For BeO (P4_2/mnm), we search for the biaxial strain in the (100) plane at which the density equals 2.85 g/cm³ within 0.01 g/cm³. All runs use mBEEF in VASP. Runs are possible at 0, +1, +2 and +3 %, and at no other setting.

We start at 0 % and obtain 2.92 g/cm³.

We know that stretching a crystal usually lowers its density. With the current value too high, this points to +1 %, which yields 2.88 g/cm³.

A straight line through the last two runs reaches the target at about +1.7 %. The nearest available setting, +2 %, gives 2.84 g/cm³.

The search ends at +2 %, where the value of 2.84 g/cm³ meets the target, after three runs.

All runs from the steps above appear below, in the order of calculation.

```
strain (%)  density (g/cm³)
0                      2.92
1                      2.88
2                      2.84
```